### Search over pressure for a target band gap of SrTiO3 (cubic perovskite)

This search looked for the pressure that brought the band gap of SrTiO3 (cubic perovskite) to 2.27 eV, within 0.01 eV, using rSCAN calculations in VASP. Only 0, 5, 10 and 20 GPa were available as settings for the runs.

The first calculation was done at 0 GPa and gave 2.22 eV.

Starting from an extreme setting gave a value that was too low. With every remaining setting on one side, 5 GPa was tried next, and the result was 2.27 eV. That value was close enough to 2.27 eV, and the search stopped there, having taken two runs.